Tuning the lattice parameter b of ReMo3Te4S4 (Pm) by share of Mo replaced by Ta

At which share of Mo replaced by Ta does the lattice parameter b of ReMo3Te4S4 (Pm) come to 3.4103 Å, within 0.0060 Å? We answer this with calculations using PBE+D3(BJ) in VASP 6.6.1. Only the settings 0, 33.3, 66.7 and 100 % were available for the calculations.

The search begins at 0 %, with a result of 3.2836 Å. Our first run used the outermost setting there is, and the value it gave is too low. That leaves just one side to explore, so we move on to 66.7 %, which yields 3.3754 Å. From the last two runs, a linear estimate gives about 92 %. We take the nearest available setting, 100 %, and obtain 3.4089 Å. With this result inside the tolerance, we can stop the search.